# A crystal with the wanted maximum atomic spin moment among crystals that contain nickel

The task here is to pick out, from 13 crystals that contain nickel, one with a maximum atomic spin moment of 1.52 μB to within 0.10 μB. The maximum atomic spin moment is calculated one crystal after another, using PBE in VASP 6.6.1.

We already have the volume per atom for all candidates from earlier calculations:

```
candidate             volume per atom (Å³)
VCdNi (Amm2)                         16.21
Fe3NiAs8 (P2/m)                      15.60
Ni3Au (Fm-3m)                        12.76
TiTa2Ni3 (P-3)                       14.11
LuCo4Ni (P-6m2)                      13.39
VNi4As2 (P4_2/mnm)                   12.91
V2Ga2FeNi3 (Pn-3m)                   12.16
Zr3Ni2Si3 (Cmcm)                     15.70
MnFeNi4Pt2 (Pmm2)                    12.61
Mn2Fe2Ni7Pt5 (I-42m)                 12.96
FeNi2 (Cmcm)                         11.18
SrNi2Si4 (Fddd)                      18.41
Ca2Al6Ga6Ni5 (R-3m)                  15.78
```

For crystals that contain nickel, previous results show the maximum atomic spin moment is mostly smaller where the volume per atom is larger. We use this to pick the next candidate.

The first run is for Zr3Ni2Si3: 0.00 μB. Too low. Going to a smaller volume per atom, I picked Mn2Fe2Ni7Pt5 (12.96 Å³), which gives 3.59 μB. A straight line through the last two results puts the target at a volume per atom of about 14.54 Å³. Among the remaining candidates, TiTa2Ni3 comes nearest, at 14.11 Å³. It gives 0.00 μB. The last two results, joined by a straight line, point to a volume per atom of about 13.62 Å³. Among the candidates left, LuCo4Ni is nearest, with 13.39 Å³, and gives 1.52 μB. Done. LuCo4Ni comes out at 1.52 μB, within range of 1.52 μB. That took four runs.